# Finding a target transverse speed of sound among crystals that contain magnesium

Target: a transverse speed of sound of 3.072 km/s, within 0.070 km/s. Candidates: 8 crystals that contain magnesium. Method: PBEsol in VASP 6.6.1, one calculation at a time. Earlier calculations give the volume per atom of each candidate:

| candidate | volume per atom (Å³) |
|---|---|
| MgPbS2 (R-3m) | 21.495 |
| Y2MgB6 (R-3m) | 11.138 |
| MgAl3Si8 (R-3m) | 17.664 |
| Li5Mg3 (Cmmm) | 19.924 |
| Y3MgO (Pm-3m) | 21.810 |
| MgZnS2 (R3m) | 20.842 |
| Mg3Zn2CdS6 (C2) | 21.721 |
| K4Mg4Sb3As (I4mm) | 30.169 |

The choice rests on earlier results for crystals that contain magnesium. In these, the transverse speed of sound mostly falls as the volume per atom rises.

1. MgPbS2 is calculated first. It gives 2.504 km/s.
2. Since the result is too low, the next candidate has a smaller volume per atom. This is MgAl3Si8, with 17.664 Å³. Its result: 4.266 km/s.
3. A straight line through the last two results puts the target at a volume per atom of about 20.260 Å³. Of the candidates left, Li5Mg3 comes nearest, at 19.924 Å³. It gives 3.078 km/s.

This crystal matches the target 3.072 km/s. The search stops after three runs.